Finding a suitable band gap among crystals that contain tellurium

We ask which of 15 crystals that contain tellurium has a band gap of 2.077 eV, within 0.070 eV. The band gap is calculated with PBE0@PBE in GPAW 26.7.0, one candidate at a time. The structures used here had previously been relaxed with r2SCAN.

The table below lists the mean atomic mass of each candidate, which is already known.

```
candidate       structure  mean atomic mass (u)
Zn3Cd3Te4SeS           Pm                  96.2
ZnTe          zinc blende                  96.5
Pb2TeS                 Cm                 143.5
ZrSnTeS3             P2_1                  72.3
Cd4TeSeS2              Pm                  90.0
MgTe2                Pa-3                  93.2
Cd4TeSe3            P-43m                 101.8
Zn3Cd3Te4Se2           Pm                 100.1
Mg4TeS3                Pm                  40.1
Cd4Te2SeS              Pm                 102.0
GeSn2Te2Se           P3m1                 107.4
Cd12TeSe2S9          P31m                  80.1
Zn2Cd4Te5Se          Pmm2                 108.1
Ge6TeSe5               Cm                  79.9
Mg5Te3Se2            C2/m                  66.2
```

Earlier results for crystals that contain tellurium show that those with a higher mean atomic mass mostly have a smaller band gap. This trend guides the choice among the candidates.

The search starts with ZrSnTeS3, whose band gap is found to be 3.057 eV.

Since the value is too high, we move to a crystal with a higher mean atomic mass, namely GeSn2Te2Se at 107.4 u. Its result is 1.118 eV.

A linear estimate from the last two results suggests a mean atomic mass near 90.0 u. The closest remaining candidate is Cd4TeSeS2, with 90.0 u, which yields 1.851 eV.

The last two results, joined by a straight line, point to a mean atomic mass of about 84.6 u. We take Cd12TeSe2S9, whose mean atomic mass of 80.1 u is closest, and obtain 2.041 eV.

This crystal is therefore the one being looked for, and the search stops.